Adjusting the electron affinity of Si (diamond) by varying the thickness of a hydrogen-capped film with (110) faces

This section shows how the thickness of a hydrogen-capped film with (110) faces needed for an electron affinity of 3.85 eV in Si (diamond) can be found by calculation. We accept a deviation of 0.02 eV and use PBEsol in VASP 6.6.1. Before these calculations were made, the structures were relaxed with PBE. The available settings are limited to 3.9, 7.7, 11.6 and 15.5 Å, and the answer must be sought among these.

We begin at 11.6 Å and obtain 3.78 eV. Because the value is too low and one run gives no sense of direction, we make a second run, at 3.9 Å. This gives 3.07 eV. Since the last step took us further from the target, we try 15.5 Å, on the opposite side. The result is 3.84 eV. This lies within the tolerance, and we stop the search at this point.